For 14 crystals that contain rubidium, the aim was to find one with a density of 4.910 g/cm³, within 0.100 g/cm³. The density was obtained one candidate at a time, with WC in SIESTA.

Known values of the mean atomic mass for all candidates are listed below.

| candidate | mean atomic mass (u) |
|---|---|
| RbAgI2 (P-3m1) | 111.78 |
| CsRbH2 (P4/mmm) | 55.10 |
| RbAgO (I4/mmm) | 69.78 |
| RbBrO3 (R3m) | 42.67 |
| Rb2K3Cl5 (C2/m) | 46.55 |
| RbGaTe2 (P6_3/mmc) | 102.60 |
| RbTlTe2 (P6_3/mmc) | 136.26 |
| RbYS2 (R-3m) | 59.62 |
| Rb2Pt3S4 (Fmmm) | 98.27 |
| Rb2KScF6 (Fm-3m) | 36.90 |
| RbO3F (R3m) | 30.49 |
| Rb2KBiF6 (Fm-3m) | 53.30 |
| Rb2PtC2 (P-3m1) | 78.01 |
| RbLiCu2Te2 (P-3m1) | 79.12 |

The candidates were chosen with the help of earlier results for crystals that contain rubidium, in which a higher mean atomic mass mostly goes together with a higher density.

A value of 3.722 g/cm³ was obtained for RbYS2, the first candidate. Too low, so the search moved to a higher mean atomic mass, choosing Rb2Pt3S4 at 98.27 u. It gave 6.618 g/cm³. A straight line through the last two results puts the target at a mean atomic mass of about 75.48 u. Of the candidates left, Rb2PtC2 comes nearest (78.01 u), and it gave 5.076 g/cm³. Too high a result was obtained, and the next candidate, RbAgO, was picked for its lower mean atomic mass of 69.78 u. Its result is 4.843 g/cm³. The tolerance is met, so this is the crystal that was being looked for.